This section follows a search for the biaxial strain in the (110) plane that brings the mean nearest-neighbour distance of InSb (zinc blende) to 2.832 Å, with a tolerance of 0.002 Å, based on SG4 runs in VASP 6.6.1. Runs are available at -1.6, -0.8, 0, +0.8 and +1.6 % and at no other settings, which means the setting in question can only be one of these.

At 0 %, the first value obtained is 2.821 Å.

It is known that stretching a crystal usually moves its atoms apart. With the current value too low, this pointed the search toward +1.6 %, and the run there gave 2.832 Å. This lies within the tolerance, so the search ends here after two runs.